For Ba3SrH6Se12N2 (P-6), I searched for the pressure that gives a volume per atom of 19.7 Å³ within 0.2 Å³, using calculations with r2SCAN in the unnamed plane-wave code. Only 0, 2, 4 and 8 GPa could be used as settings in my runs.

I began with a run at 0 GPa, which gave 24.0 Å³. The value so far was too high. Since pressure lowers the volume per atom, I moved to 4 GPa, which gave 21.3 Å³. A straight line through the last two runs reaches the target at about 6.4 GPa. The nearest setting I could use was 8 GPa, and it gave 19.7 Å³. Since this lies within the tolerance, I took it as the final result and stopped.